Screening crystals of space group I-4 by band gap

Target: a band gap of 6.31 eV, within 0.30 eV. Candidates: 10 crystals of space group I-4. Each is calculated in turn with G0W0@PBE, using VASP. All calculations use structures relaxed earlier with PBE.

The mean atomic mass of each candidate is already known:

<table>
<tr><th>candidate</th><th>mean atomic mass (u)</th></tr>
<tr><td>Zr2SiGeO8</td><td>34</td></tr>
<tr><td>ZrHfSiGeO8</td><td>42</td></tr>
<tr><td>ZrHfTi2O8</td><td>41</td></tr>
<tr><td>AlPO4</td><td>20</td></tr>
<tr><td>GaPSe4</td><td>69</td></tr>
<tr><td>Al2GaInN4</td><td>37</td></tr>
<tr><td>BeSO4</td><td>18</td></tr>
<tr><td>SiGeO4</td><td>27</td></tr>
<tr><td>BPO4</td><td>18</td></tr>
<tr><td>SnSiO4</td><td>35</td></tr>
</table>

In earlier results for crystals of space group I-4, mean atomic masses and band gaps mostly move in opposite directions. A higher mean atomic mass thus suggests a smaller band gap. Starting with SnSiO4, the calculation gives 5.78 eV. To raise the result, the next crystal has a lower mean atomic mass: Zr2SiGeO8, 34 u, giving 5.82 eV. The result is below the target. A lower mean atomic mass is needed, so SiGeO4 (27 u) comes next and gives 7.70 eV. All three runs are done, and none gives the wanted crystal. By the search rule and the results, its mean atomic mass should be between 27 u and 34 u, but no untried candidate falls there. The closest result was 5.82 eV, for Zr2SiGeO8.